The aim was an ionisation energy of 6.190 eV for ZnS (zinc blende), to within 0.003 eV, by adjusting the thickness of a film with (110) faces. The calculations used PBE in SIESTA. The available settings are limited to 3.9, 7.7, 11.6 and 15.4 Å, so the answer has to be taken from among these.

At 7.7 Å, the calculation gives 6.228 eV.

The value is above the target. Since one point does not indicate the direction, I tried 15.4 Å next, which gave 6.191 eV.

At 15.4 Å, the result of 6.191 eV meets the target of 6.190 eV. This took two runs.